### Finding the biaxial strain in the (0001) plane at which CrMo7N8 (P3m1) reaches the wanted density

At which biaxial strain in the (0001) plane does the density of CrMo7N8 (P3m1) come to 8.715 g/cm³, within 0.020 g/cm³? We answer this with PBEsol calculations in VASP. At present, runs can be done only at 0, +1.2, +2.4 and +3.6 %.

The first run, at 0 %, gives 9.006 g/cm³. The value so far is too high. Since stretching a crystal usually lowers its density, the next run used +1.2 %, which gave 8.861 g/cm³. A straight line through the last two runs reaches the target at about +2.4 %. The nearest available setting, +2.4 %, gives 8.727 g/cm³. This is close enough to the target, and the search ends after three runs.